### The effective electron mass of crystals of three elements: locating a crystal with a wanted value

Here it is shown how one of 11 crystals of three elements can be found with an effective electron mass within 0.02 mₑ of 0.35 mₑ. Each calculation is made with GLLB-SC in GPAW and covers a single candidate. Before these calculations, the crystal structures had been relaxed with PBE.

From earlier calculations, the band gap is already available for every candidate. These values are shown below.

```
candidate  structure  band gap (eV)
SrZrO3        I4/mcm           6.69
ZrSn3S8         R-3m           1.71
ZrSi2O6           C2           8.90
SiGe3O8         Immm           3.87
Ta3NbO10        Pmm2           3.95
Cd3HgS4         P3m1           1.43
Zr3Ge3N8          C2           3.39
CdPbTe2          R3m           1.71
In2SeS        Pmn2_1           2.18
LiCuO         I4/mmm           2.78
CuBiS2          Pnma           1.39
```

For crystals of three elements, the band gap and the effective electron mass have mostly risen together in earlier results: a larger band gap went with a larger effective electron mass. The next candidate is chosen on this basis.

1. The first candidate is CdPbTe2, for which an effective electron mass of 0.23 mₑ is obtained.
2. The value is too low. The next candidate is therefore Zr3Ge3N8, whose band gap of 3.39 eV is larger, and 0.63 mₑ is found for it.
3. From the last two results, a straight line suggests a band gap of about 2.21 eV. The candidate closest to this is In2SeS, with 2.18 eV, and a value of 0.35 mₑ is found.

This result lies within the tolerance, and the search among the crystals is stopped here after three runs.